This section asks one question. What pressure gives KLaZr2O6 (Pmm2) a volume per atom of 13.818 Å³, within 0.030 Å³? Runs with PBE in CP2K 2026.2 settle it. Only the settings 0, 2, 4, 6 and 8 GPa are available for runs.

A first run at 4 GPa gives 14.088 Å³. The current result is too high. Because pressure lowers the volume per atom, the search turned to 8 GPa, which gave 13.745 Å³. Since the target lies between the results at 4 GPa and 8 GPa, we choose 6 GPa. This gives 13.911 Å³. The search stops here with no match. The results for 6 GPa and 8 GPa enclose the target of 13.818 Å³, but neither is close enough. Of the two, 8 GPa is closer, with 13.745 Å³. A linear estimate puts the target at about 7.1 GPa.